## Choosing the pressure that gives SnPbO2 (Cmc2_1) a wanted band gap

We look for the pressure at which SnPbO2 (Cmc2_1) has a band gap of 1.33 eV. A deviation of up to 0.01 eV is accepted. The calculations use PBE+rVV10L in VASP. The structures used here were not relaxed with the same method. Their relaxation had been done with rVV10. The only settings that can be computed are 0, 1.5, 3 and 4.5 GPa.

The first run is at 0 GPa. It gives 1.39 eV.

With the starting setting at the edge of what is available and its result above the target, the search can only proceed in one direction. It moves to 3 GPa, where the calculation returns 1.28 eV.

A straight line through the two latest runs suggests about 1.6 GPa. The run is made at 1.5 GPa, the closest available setting. It gives 1.33 eV.

This is within the tolerance of the target. The search stops here.